In this part we want to find which of 10 crystals of space group I-42m has a minimum direct gap of 3.4 eV, within 0.2 eV. The minimum direct gap is calculated for one candidate at a time with HSE06@PBE in GPAW 26.7.0. Before these calculations, the crystal structures had been relaxed with PBE.

The table below lists the mean atomic mass of each candidate, which we already know.

```
candidate,mean atomic mass (u)
LaAl2BiO6,49.8
BaSrHf2O6,67.8
MgBe3O4,14.4
ZnIn2Se4,87.3
SrCaSn2O6,46.1
YAlIn2N4,50.2
NaAg2SbS4,61.1
ZrHf3O8,62.9
Tl2CdSnTe4,143.8
Zr3GeO8,39.5
```

For crystals of space group I-42m, a higher mean atomic mass usually goes along with a smaller minimum direct gap, based on earlier results. This helped us choose the next candidate.

1. For YAlIn2N4, our first candidate, we get a minimum direct gap of 2.4 eV.
2. Since this is too low, the next candidate should have a lower mean atomic mass. We chose SrCaSn2O6 (46.1 u) and got 3.3 eV.

This matches 3.4 eV within the tolerance, so the search is over.